Which of 10 crystals of three elements has a density of 6.303 g/cm³, within 0.300 g/cm³? We calculate the density candidate by candidate with PBEsol in Quantum ESPRESSO.

The mean atomic mass is already known for every candidate. The table lists it:

```
candidate  structure  mean atomic mass (u)
NbVN2           P3m1                  43.0
TaMo3C4        Pm-3m                  64.6
Ba2AuN           R3m                 121.4
Zn3HgSe4          Pm                  89.1
MgHf3N4        Pm-3m                  77.0
Mg2SO         P4/mmm                  24.2
ScZr2B6         R-3m                  32.5
HfGaAu2      Heusler                 160.5
NiRuSi4         C2/m                  45.4
KIF4          I4/mcm                  40.3
```

Among crystals of three elements, a higher mean atomic mass mostly goes with a higher density, according to earlier results. We use this to pick the next candidate.

The first candidate is HfGaAu2, and its density comes out as 15.240 g/cm³. Too high. Next comes TaMo3C4, with a lower mean atomic mass of 64.6 u. We obtain 10.370 g/cm³. Since the result is too high, we go to a lower mean atomic mass: Mg2SO, at 24.2 u, gives 2.912 g/cm³. A straight line through the last two results puts the target at a mean atomic mass of about 42.6 u. Among the remaining candidates NbVN2 comes nearest (43.0 u), and it gives 6.148 g/cm³. With its value inside the tolerance around the target of 6.303 g/cm³, this crystal completes the search after four runs.